We determine the biaxial strain in its plane at which ZrHfSe6 (single layer) has a band gap of 0.775 eV. The tolerance is 0.020 eV. Calculations use r2SCAN as implemented in GPAW. Before computing these properties, we relaxed each structure with PBEsol. Calculations are available only at 0, +1, +2 and +3 %.

We start at 0 %. This gives 0.428 eV.
Starting from the end of the range gives a value that falls short of the target. All remaining settings lie on one side. The next choice is +1 %, giving 0.620 eV.
A straight line through the last two runs reaches the target near +1.8 %. The nearest available setting is +2 %. It gives 0.769 eV.
It matches 0.775 eV within the tolerance. The search ends after three runs.